Calculations with PBEsol in VASP 6.6.1 are used to determine the strain along [100] under uniaxial stress at which the uniaxial stress of Sr3HfTiO7 (I4mm) comes to -3.777 GPa, within a tolerance of 0.600 GPa. The settings available for the runs are limited to -2.4, -1.2, +1.2 and +2.4 %.

A first calculation at -2.4 % returns -6.949 GPa. The result up to this point is too low. It is known that more stretching needs more tensile stress, so the setting has to be shifted accordingly, and with -1.2 % the calculation gives -3.479 GPa. With this result inside the tolerance, the search stops, having taken two runs in total. If we interpolate between the calculated points, the value of exactly -3.777 GPa corresponds to roughly -1.30 %.